Which of 14 crystals that contain lithium has a minimum direct gap of 1.98 eV, within 0.10 eV? To find out, the minimum direct gap was calculated for one candidate after another with optB88-vdW in SIESTA.

The volume per atom of each candidate is already known from earlier calculations and is listed in the table below.

| candidate | structure | volume per atom (Å³) |
|---|---|---|
| NaLiAl2Se4 | C222_1 | 25.9 |
| LiLu4AlS8 | F-43m | 22.8 |
| LiLu4ScS8 | F-43m | 23.7 |
| Li3PS4 | I-42m | 19.7 |
| LiScS2 | R-3m | 18.0 |
| BaLiAs | P-6m2 | 27.3 |
| Li5AgSO2 | P4/mmm | 13.6 |
| Li3Sb | P6_3/mmc | 20.0 |
| LiLu4InS8 | F-43m | 24.0 |
| NaLiTaNbO6 | C2 | 13.1 |
| NaLiCrO4 | Cmcm | 12.7 |
| Li2TaNbO6 | R3 | 10.8 |
| NaLiAl2O4 | C222_1 | 11.9 |
| LiLu4GaS8 | F-43m | 23.1 |

For crystals that contain lithium, earlier results suggest that a larger volume per atom usually goes with a smaller minimum direct gap. This trend helped to decide which candidate to try next.

I began with Li2TaNbO6, which gives 3.41 eV. The value is above the target, so the next candidate has a larger volume per atom. This is LiScS2 (18.0 Å³), which gives 2.38 eV. The last two results give a linear estimate of about 20.8 Å³ for the volume per atom. Among those left, Li3Sb comes nearest at 20.0 Å³, and its result is 1.89 eV. The result is within the tolerance of the target, which means this is the crystal being looked for. The search took three runs.